At which pressure does the mean nearest-neighbour distance of Hf2TiVN4 (P4mm) come to 2.066 Å, within 0.001 Å? I tried to answer this with PBEsol calculations in VASP. Only the following settings could be computed: 0, 2, 4 and 8 GPa.

I started at 8 GPa and got 2.056 Å. So far the value was too low. It is well established that pressure usually brings the atoms closer together, so the next setting to try was 4 GPa, and it gave 2.062 Å. By a straight line through the last two points, the target should lie around 1.3 GPa. At 2 GPa, the nearest setting, the result is 2.065 Å. That result lies within the tolerance, so three runs were all it took.